This memo sets out a search for the biaxial strain in the (0001) plane giving GaIn2SbAs2 (P-3m1) a density of 6.96 g/cm³ within 0.01 g/cm³, using r2SCAN calculations in the unnamed plane-wave code. Calculations can only be run at the following settings: -2.4, -1.6, -0.8 and 0 %.

The first run, at 0 %, gives 6.78 g/cm³. It is known that stretching a crystal usually lowers its density. As the present value is too low, the next run uses -0.8 %, which returns 6.85 g/cm³. On a linear estimate the target lies at roughly -2.06 %, so the next run was at -2.4 %. It gives 6.96 g/cm³. The result is within tolerance of the target of 6.96 g/cm³, and the search closes here.